Searching crystals that contain selenium for a crystal with the wanted minimum direct gap

Which of 16 crystals that contain selenium has a minimum direct gap of 0.45 eV, to within 0.05 eV? I answer it with PBEsol in FLEUR MaX-R8.1, one candidate after another. For the structures, I rely on relaxations done with PBE before the present calculations. Each candidate's mean atomic mass, already known beforehand, is in the table below.

| candidate | structure | mean atomic mass (u) |
|---|---|---|
| La2Se2S | P-6m2 | 93.56 |
| Ag4SeS | Amm2 | 90.42 |
| MgZnSe2 | P-4m2 | 61.91 |
| ZnCd2Se3 | P3m1 | 87.85 |
| Zn4SeS3 | P3m1 | 54.58 |
| BeCd2HgSe4 | Pm | 93.79 |
| Cd3SeS2 | P3m1 | 80.05 |
| ZnCdTeSe | Pmm2 | 96.09 |
| PbSe | P6_3/mmc | 143.09 |
| MgBeSe2 | P6_3mc | 47.81 |
| Zn2CdSe3 | P3m1 | 80.01 |
| MgZnSe2 | P6_3mc | 61.91 |
| MgPb2SeS2 | Imm2 | 96.97 |
| Mg4CdSe5 | R3m | 60.45 |
| Pb5Te3SeS | I4mm | 152.98 |
| Na3TaSe4 | I-43m | 70.73 |

Earlier results for crystals that contain selenium show that those with a higher mean atomic mass mostly have a smaller minimum direct gap, and I use that to guide the choice.

My first calculation is for Zn4SeS3 and gives 1.36 eV.

That is too high, so I take a crystal with a higher mean atomic mass next: MgPb2SeS2, whose mean atomic mass is 96.97 u. It gives 1.05 eV.

The value is too high. Next is PbSe, with a higher mean atomic mass of 143.09 u, and it gives 1.11 eV.

The result for PbSe moves away from the target, against the rule of thumb, so the mean atomic mass is not all that counts. Since the result lies above the target, I pick Pb5Te3SeS, whose mean atomic mass is higher at 152.98 u. It gives 0.49 eV.

That is within the tolerance, so this is the crystal the search was for.